Search of crystals of space group I-4m2 by band gap

Among 11 crystals of space group I-4m2, which one has a band gap of 1.068 eV, within 0.100 eV? Calculations with HSE06 in VASP check one candidate at a time. The table below gives the formation energy for each candidate. The values come from earlier calculations.

```
candidate,formation energy (eV/atom)
SiGeSn2O8,-1.881
TiSiO4,-2.951
Ga3As2P,-0.478
Al3As2P,-0.664
KLiHgTe2,-0.858
Cd3Hg2SeS4,-0.546
KLiMgTe2,-1.169
In2CuAsSe2,-0.514
GaInAsP,-0.381
In2AgAsSe2,-0.486
KLiZnTe2,-0.988
```

Earlier results for crystals of space group I-4m2 help here. In these, the band gap is mostly smaller when the formation energy is higher. First candidate: SiGeSn2O8. Result: 3.683 eV. The result is above the target. We pick a crystal with a higher formation energy. This is GaInAsP, at -0.381 eV/atom. It gives 0.987 eV. So this is the crystal we wanted. It meets 1.068 eV.